The aim is to find the pressure that brings the density of Mg (R-3m) to 1.74 g/cm³, with a tolerance of 0.02 g/cm³. Runs were done with PBEsol in the unnamed code. Apart from -2, -1, 0, 0.3, 0.7, 1.5, 3, 5, 7.5 and 10 GPa, no settings are accessible to the runs.

A first calculation was made at 0 GPa, giving 1.79 g/cm³. The value so far is too high. Since pressure raises the density, the next run uses −1 GPa, which gives 1.74 g/cm³. The target of 1.74 g/cm³ is thus met within tolerance, and the search stops here.